The task: find the biaxial strain in the (001) plane at which CoSi2 (fluorite) has a maximum zone-centre phonon frequency without LO shift of 404.91 cm⁻¹, to within 3.00 cm⁻¹. Each run is an LDA calculation in VASP 6.6.1. Keep in mind that runs can be done at -4.5, -3, -1.5 and 0 % and nowhere in between.

The first run, at 0 %, gives 348.25 cm⁻¹. The first result, taken at an end of the range, was too low. That leaves settings on one side only, so we go on with -3 %, which yields 384.39 cm⁻¹.

A linear estimate from the last two runs points to about -4.7 %, so we run at -4.5 %, the closest setting, and get 404.32 cm⁻¹. The search is done: -4.5 % gives 404.32 cm⁻¹, close enough to 404.91 cm⁻¹. It took three runs.